The goal is a volume per atom of 21.174 Å³ for Au2Pb (cubic Laves), with a tolerance of 0.030 Å³, and the setting we vary is the biaxial strain in the (110) plane. Each run is a PBEsol calculation in VASP 6.6.1. Runs exist for 0, +1.2, +2.4 and +3.6 %. Those are the only settings we can pick from.

Starting at 0 %, the result is 20.961 Å³. The value so far is too low. We know that stretching a crystal usually gives it more volume, so the next setting should lie on the side that corrects this. That points to +1.2 %, which gives 21.183 Å³. So the result falls within the tolerance, and the search is finished after two runs.